The question addressed here is the pressure needed for the maximum zone-centre phonon frequency without LO shift of AlGa (P4/mmm) to reach 253.57 cm⁻¹ within 3.00 cm⁻¹. It is answered by rVV10 calculations run in VASP 6.6.1. Calculations are available only at 0, 2, 4, 6 and 8 GPa.

The first run, at 6 GPa, gives 265.92 cm⁻¹.

A value above the target after one run leaves the direction open, so the next run is placed at 4 GPa. The result is 254.42 cm⁻¹. This lies within the tolerance, and the search ends after two runs.